One candidate at a time, rev-vdW-DF2 calculations in CP2K 2026.2 give the mean nearest-neighbour distance of 12 crystals of space group R3m that contain selenium until one reaches 2.819 Å, within 0.020 Å.

The mean atomic mass is already known for every candidate:

```
candidate	mean atomic mass (u)
ZnCd3Se3S	84
TiSeS	53
GeSb2Se4	90
HfSeS	97
CdPb4Te4Se	153
Ge4SnTe4Se	100
In2TeSe	109
ScSbTeSe2	90
ZrSeS	67
Al2TeSe2	68
ScGaTeSe2	80
ReMoSe2S2	84
```

The choice rests on earlier results for crystals of space group R3m that contain selenium. There, the mean nearest-neighbour distance is mostly larger where the mean atomic mass is higher. First up: TiSeS. Result: 2.489 Å. To bring the value up, the next candidate has a higher mean atomic mass: GeSb2Se4 (90 u). It returns 2.812 Å. That matches 2.819 Å within the tolerance, so this is the crystal.